A search among crystals that contain oxygen for a given band gap

To identify which of 13 crystals that contain oxygen has a band gap of 2.84 eV, within 0.10 eV, candidates are calculated singly with PBE in VASP.

The table lists the mean nearest-neighbour distance of the candidates, as obtained in earlier calculations.

| candidate | structure | mean nearest-neighbour distance (Å) |
|---|---|---|
| Mg4CdO5 | Immm | 2.1195 |
| Sr2NbAuO6 | Fm-3m | 2.1804 |
| LaTiBiO6 | P312 | 2.0611 |
| GeO2 | C2/c | 1.7508 |
| NiAg2O2 | R-3m | 2.2336 |
| MgCdC2O6 | R-3 | 1.4851 |
| RuBiO3 | R3c | 2.1291 |
| MgRuO3 | C2/c | 1.9632 |
| Zn3SO2 | Cmc2_1 | 2.0712 |
| Mg2Zn3CdO6 | Pm | 2.1463 |
| LaTiTaO6 | Pna2_1 | 1.9856 |
| K2La2Sb2O | Imm2 | 2.8169 |
| HfSiO4 | Ima2 | 1.7288 |

Earlier results for crystals that contain oxygen show that a larger mean nearest-neighbour distance mostly comes with a smaller band gap. This trend guides the choice of candidates.

1. The first candidate is NiAg2O2, with a calculated band gap of 0.00 eV.
2. The result is too low. The next candidate, HfSiO4, has a smaller mean nearest-neighbour distance (1.7288 Å) and gives 4.49 eV.
3. Linear estimation from the last two results places the target near a mean nearest-neighbour distance of 1.9143 Å. The closest remaining candidate is MgRuO3, at 1.9632 Å, which gives 0.00 eV.
4. A linear estimate based on the last two results points to a mean nearest-neighbour distance of about 1.8149 Å, and GeO2, the nearest remaining candidate at 1.7508 Å, yields 3.38 eV.

The search ends without a match. From the results so far and the rule that guided the search, the wanted crystal should have a mean nearest-neighbour distance between 1.7508 Å and 1.9632 Å, but none of the untried candidates lies in that interval. The closest result was that of GeO2, at 3.38 eV.